The task is to bring the lattice parameter a of AlGaIn2O6 (P-6m2) to 3.22 Å, within 0.01 Å, by changing the pressure. Each run is an LDA calculation in the unnamed plane-wave code. The choice is limited to 0, 2, 4 and 8 GPa. A run at a setting in between is not possible.

Our first calculation is at 0 GPa. It yields 3.26 Å. With the value too high, and knowing that pressure usually shortens the lattice parameters, we choose 2 GPa. This run gives 3.25 Å. We draw a straight line through the last two results. It meets the target near 8.0 GPa. We run at 8 GPa, the closest setting, and get 3.22 Å. The result lies within the tolerance of the target value. We stop.